### Which of the crystals of two elements comes closest to the wanted band gap

This search runs through 8 crystals of two elements to find a band gap of 2.4 eV, allowing 0.1 eV. Calculations with LDA in the unnamed plane-wave code are done for one crystal at a time.

Earlier calculations provide the following formation energy for the candidates.

```
candidate,structure,formation energy (eV/atom)
TiO2,baddeleyite,-3.410
SbO2,C2/c,-1.662
Ta2Si,I4/mcm,-0.586
BaO,zinc blende,-2.741
SrO,CsCl type,-2.732
HfO2,cotunnite,-3.801
WGe2,Pnma,-0.056
BeS,rock salt,-0.640
```

Earlier results for crystals of two elements show that those with a higher formation energy mostly have a smaller band gap. This guides the choice.

For the first candidate, SrO, the calculated band gap is 2.6 eV. Since the value is too high, the search moves to a higher formation energy. SbO2, with -1.662 eV/atom, gives 2.4 eV. The target was 2.4 eV. This crystal meets it within the tolerance, so the search stops here.